Which biaxial strain in the (001) plane gives Nb2O2F3 (C2/c) a density of 5.028 g/cm³, within 0.009 g/cm³? Each run is a PBEsol calculation in Quantum ESPRESSO. Runs are limited to 0, +1, +2 and +3 %.

The first run, at 0 %, gives 5.099 g/cm³. Current value: too high. It is known that stretching a crystal usually lowers its density. This points to +2 % as the next setting, and it gives 5.001 g/cm³. Drawing a straight line through the last two results gives about +1.4 %. +1 % is the nearest setting and yields 5.048 g/cm³. Result of the search: no suitable setting. The neighbouring settings +1 % and +2 % give results on either side of 5.028 g/cm³, both outside the tolerance. +1 % comes closest, with 5.048 g/cm³. On a straight line between the two results, 5.028 g/cm³ is reached at about +1.4 %.

The full set of runs follows, in order of execution.

```
strain (%)  density (g/cm³)
0                     5.099
2                     5.001
1                     5.048
```